C-axis Drude plasma energy of Li (bcc) as a function of biaxial strain in the (001) plane

At which biaxial strain in the (001) plane does the c-axis Drude plasma energy of Li (bcc) reach 6.68 eV, within 0.01 eV? We answer this with calculations using PBEsol in the unnamed plane-wave code. For this question, the set of allowed settings is fixed: -1.6, -0.8, +0.8 and +1.6 %.

Starting at +1.6 %, the calculation gives 6.80 eV. The result of the first run, made at the edge of the range of settings, was above the target. This leaves settings on one side only. Of these, -0.8 % is run next, with the result 6.70 eV.

The linear estimate from the last two runs is about -1.28 %. At -1.6 %, the nearest available setting, the result is 6.68 eV. The value is close enough to the target of 6.68 eV, so no further run is needed.